The aim was to find, among 9 crystals of four elements, a crystal whose elastic constant C11 is 156.04 GPa to within 20.00 GPa. Each candidate was calculated separately using PET-OMAD-S in UPET. Earlier calculations provide the mean nearest-neighbour distance for every candidate, as shown in the following table.

\begin{tabular}{lrr}
\hline
candidate & structure & mean nearest-neighbour distance (Å) \\
\hline
SrZnCuGe2 & I-4m2 & 2.656 \\
Zr3Hf3Al6C10 & P3m1 & 2.131 \\
CuSiAsS & R3m & 2.214 \\
Ta2VMoC4 & R-3m & 2.159 \\
SrHg2AsP & P4mm & 2.738 \\
Al2InAs2P & P3m1 & 2.437 \\
SrGaSnH & P3m1 & 2.177 \\
HfVWC2 & R3m & 2.124 \\
NbW2CN2 & P3m1 & 2.164 \\
\hline
\end{tabular}

Earlier results for crystals of four elements show that those with a larger mean nearest-neighbour distance mostly have a lower elastic constant C11, and this is used to guide the choice of candidates. Starting with Zr3Hf3Al6C10, the result is 391.40 GPa. That is too high, so the next candidate should have a larger mean nearest-neighbour distance: Al2InAs2P, at 2.437 Å. It gave 117.84 GPa. Too low, so CuSiAsS was next, as its mean nearest-neighbour distance of 2.214 Å is smaller. The result was 142.48 GPa. The result agrees with 156.04 GPa, which identifies this crystal as the one sought.